## Screening crystals of space group I4/mmm for a target effective hole mass

This search goes through 8 crystals of space group I4/mmm to find one with an effective hole mass of 0.60 mₑ within 0.03 mₑ. The calculations use PBEsol in Quantum ESPRESSO 7.5, one crystal at a time.

For each candidate, the band gap is already known from previous calculations. The values are:

```
candidate      band gap (eV)
Mg4CdO5                  1.3
TaNbAl2Pb4O12            1.1
K2ZnCl2F2                3.9
Sr4Sb2O                  0.9
CsAgO                    1.4
K2HgCl2F2                1.7
K2CdCl2F2                3.4
Li2CN2                   3.6
```

Among crystals of space group I4/mmm, a larger band gap has mostly gone together with a larger effective hole mass in earlier results. The search uses this as a guide. For CsAgO, the first crystal calculated, the result is 2.27 mₑ. Since the value is too high, the next candidate is Sr4Sb2O, with a smaller band gap of 0.9 eV. Its result is 0.26 mₑ. Following a straight line through the last two results, the target should lie near a band gap of 1.0 eV. The closest remaining candidate, TaNbAl2Pb4O12 at 1.1 eV, gives 0.45 mₑ. A straight line through the last two results places the target at a band gap of about 1.3 eV. The closest remaining candidate is Mg4CdO5 (1.3 eV), which gives 0.61 mₑ. This is the crystal that was looked for, so the search ends here.